Which of the crystals that contain barium reaches the wanted elastic constant C12?

This page follows a search among 15 crystals that contain barium for an elastic constant C12 of 70 GPa, within 3 GPa. Each candidate gets its own PBEsol calculation in Quantum ESPRESSO. The table below lists the formation energy of each candidate from earlier calculations.

```
candidate  structure  formation energy (eV/atom)
Ba2PCl          R-3m                       -1.71
BaCu2Se2      I4/mmm                       -0.88
Ba2SnPbO6      Fm-3m                       -2.03
BaCa2Sb2       P-3m1                       -1.07
Ba2TiSnO6      Fm-3m                       -2.77
BaNaP          P-62m                       -0.80
Ba2CuIO2        R-3m                       -2.02
Ba2MgSO6       Fm-3m                       -2.18
BaFe2P2       I4/mmm                       -0.89
Ba2MgTeO6      Fm-3m                       -2.32
BaZnAsF       P4/nmm                       -1.89
Ba2AuP       Heusler                       -0.86
Ba2HfTiO6       P4mm                       -3.35
Ba2HF3           R3m                       -3.04
Ba3Te2Se       P-6m2                       -1.82
```

The choice of candidates follows earlier results for crystals that contain barium, in which those with a higher formation energy mostly show a lower elastic constant C12.

Our first calculation, for Ba2MgTeO6, yields 83 GPa. The result is too high. Next comes Ba2CuIO2, whose formation energy is higher at -2.02 eV/atom, and it yields 37 GPa. From the last two points, a straight line gave about -2.24 eV/atom for the formation energy at the target. Ba2MgSO6, with -2.18 eV/atom, was nearest among those left and gave 111 GPa. Fitting a straight line to the last two results gives about -2.09 eV/atom for the formation energy. The closest candidate left is Ba2SnPbO6 (-2.03 eV/atom), which yields 71 GPa. That makes this crystal the one we want, and we stop here.